Sulfur-doped crystals that contain selenium: identification of a crystal with a specified change in volume per atom

Calculations with GFN1-xTB in tblite 0.8.0 were performed for one candidate at a time, to identify which of 9 sulfur-doped crystals that contain selenium has a change in volume per atom of −0.71 % within 0.01 %.

Values of the distance to the site's neighbours from earlier calculations are collected below for all candidates.

```
candidate,crystal structure,defect,mean distance to neighbours (Å)
WMoSe4,P-6m2,"S-doped, cell of 24 atoms",2.43
InMo6Se8,R-3,"S-doped, cell of 30 atoms",2.49
NbMo3Se8,Pmm2,"S-doped, cell of 24 atoms",2.46
WMo3TeSe7,Cm,"S-doped, cell of 24 atoms",2.46
BeSe,zinc blende,"S-doped, cell of 54 atoms",2.15
ZrSe2,Pca2_1,"S-doped, cell of 24 atoms",2.72
WSe2,P6_3/mmc,"S-doped, cell of 24 atoms",2.42
W3MoSe8,Pmm2,"S-doped, cell of 24 atoms",2.42
WMo2Se6,Cm,"S-doped, cell of 27 atoms",2.43
```

The choice of candidates relied on earlier results for sulfur-doped crystals that contain selenium, in which the change in volume per atom is mostly smaller where the distance to the site's neighbours is larger.

1. The first candidate is S-doped ZrSe2, with a change in volume per atom of −0.79 %.
2. Since the value falls short of the target, S-doped NbMo3Se8 was taken next because of its smaller distance to the site's neighbours of 2.46 Å. The result is −0.71 %.

This crystal is the one sought, and the search ends after two runs.